The question addressed here is at which share of Se replaced by S the density of Se (P3_121) comes to 3.4 g/cm³, allowing a deviation of 0.1 g/cm³. Calculations with PBE+D3(BJ), run in GPAW, are used to answer it. Runs can be carried out at 0, 33.3, 66.7, 75 and 100 % and at no other settings.

The first run, at 75 %, gives 3.1 g/cm³. The result is too low, but one run cannot show which way the setting should change, so the next calculation is done at 66.7 %. It gives 3.4 g/cm³. This meets the target of 3.4 g/cm³ within the tolerance, and the search stopped after two runs in total.